Reaching a chosen minimum direct gap in B3PN2 (Imm2) by adjusting the biaxial strain in the (100) plane

Using VASP at the G0W0@HSE06 level, we search for the biaxial strain in the (100) plane that brings the minimum direct gap of B3PN2 (Imm2) to 1.579 eV within 0.020 eV. All structures had previously been relaxed at the PBEsol level. Within this study, simulations are restricted to 0, +1.2, +2.4 and +3.6 %.

Starting from 0 %, the result is 1.950 eV.

Here the first setting, taken from one end of the range, gave too high a result. Consequently, the search moves to +1.2 %, which gives 1.841 eV.

From a straight line through the two latest results, the target lies near +4.1 %. We use +3.6 %, the closest setting, and obtain 1.568 eV.

This value is within the tolerance, and the search stops here after three runs.

In order of execution, the calculations discussed above are as follows.

```
strain (%)  minimum direct gap (eV)
0                             1.950
1.2                           1.841
3.6                           1.568
```